For NaScHf2O6 (I-42m), the aim is a density of 7.315 g/cm³, within 0.060 g/cm³. The question is what pressure gets there, and CHGNet 0.3.0 calculations in the chgnet package answer it. The calculations can only be run at a fixed set of settings: 0, 4, 8 and 16 GPa.

The search opens at 8 GPa, with a result of 7.206 g/cm³. The result so far is too low, and physics points the way: pressure raises the density. Moving accordingly to 16 GPa gives 7.488 g/cm³. No available setting hits the target. Between the neighbouring settings 8 GPa and 16 GPa, the results bracket 7.315 g/cm³ without either being close enough. Of the pair, 8 GPa comes nearest, at 7.206 g/cm³. Drawing a straight line between the two results suggests the target would be met at about 11.1 GPa.